### Pressure and the band gap of HgAsI2N (Amm2)

At which pressure does the band gap of HgAsI2N (Amm2) reach 0.925 eV, within 0.020 eV? Calculations with rev-vdW-DF2 in Quantum ESPRESSO answer this. We can compute results at 0, 1.5, 3 and 6 GPa, and at no other setting.

A first run at 6 GPa gives 0.579 eV. The search started from an extreme setting. That run gave a value that was too low. All remaining settings therefore lie on one side. The next choice was 3 GPa, which gave 0.773 eV. A straight line through the last two runs reaches the target at about 0.6 GPa. The nearest available setting is 0 GPa. It gives 1.055 eV. The last two runs suggest, on a straight line, about 1.4 GPa. So the next run is at 1.5 GPa, the nearest setting. It gives 0.919 eV. This meets the target of 0.925 eV within the tolerance. The search ends after four runs.